## Finding the right pressure for a chosen density in Al6Cu2Ir (P2/m)

Calculations with r2SCAN, run in VASP 6.6.1, are used here to find the pressure that brings the density of Al6Cu2Ir (P2/m) to 5.61 g/cm³ within 0.03 g/cm³. Runs are possible at 0, 4, 8, 12 and 16 GPa, and at no other settings.

A first calculation is made at 0 GPa. It returns 5.43 g/cm³. It is well established that pressure raises the density. Given that the current value is too low, 8 GPa is the natural next choice, and it yields 5.77 g/cm³. The last two points, joined by a straight line, suggest about 4.2 GPa. Taking the nearest setting, 4 GPa, the result is 5.61 g/cm³. That meets the target within the tolerance, so no further runs are needed.